The question addressed here is at which pressure the mean nearest-neighbour distance of FeCo (CsCl type) comes to 2.445 Å within 0.001 Å. Calculations with r2SCAN+rVV10 in VASP provide the answer. Runs can be carried out at 0, 1.5, 3 and 4.5 GPa, and at no other setting.

At 0 GPa, the initial run gives 2.449 Å.

The value obtained so far is too high. Since pressure usually brings the atoms closer together, the next run uses 1.5 GPa, which gives 2.443 Å.

The search concludes without success. The target of 2.445 Å lies between the values for the adjacent settings 0 GPa and 1.5 GPa, and both miss it by more than the tolerance. The closer value, 2.443 Å, belongs to 1.5 GPa. A linear estimate puts the required setting at about 1.0 GPa.